## Finding the biaxial strain in the (0001) plane at which GaInSe2 (P-3m1) reaches a set in-plane stress

Sought is the biaxial strain in the (0001) plane that brings the in-plane stress of GaInSe2 (P-3m1) to -2.7 GPa, to within 0.2 GPa, as calculated with LDA in GPAW 26.7.0. Only the following settings are available: -2.4, -1.2, +1.2 and +2.4 %.

To begin, -1.2 % is tried, giving -1.3 GPa. Here the value is too high. It is known that more stretching needs more tensile stress, so -2.4 % is chosen next. The run gives -2.7 GPa. The run at -2.4 % gives -2.7 GPa and so meets the target. The search needed two runs.